Finding the biaxial strain in the (001) plane for a set volume per atom in Ge (diamond)

This entry finds the biaxial strain in the (001) plane at which the volume per atom of Ge (diamond) reaches 22.47 Å³, within 0.03 Å³. Calculations with Tersoff in LAMMPS 22 Jul 2025 supply each value. Runs are possible at -1, -0.5, 0, +0.5 and +1 % only.

A first run at 0 % returns 22.63 Å³. The value so far is too high. Since stretching a crystal usually gives it more volume, the search moves to -1 %, which gives 22.32 Å³. A straight line through the two latest results meets the target near -0.52 %. The closest available setting is -0.5 %, which gives 22.47 Å³. The value falls within the tolerance of the target, which ends the search.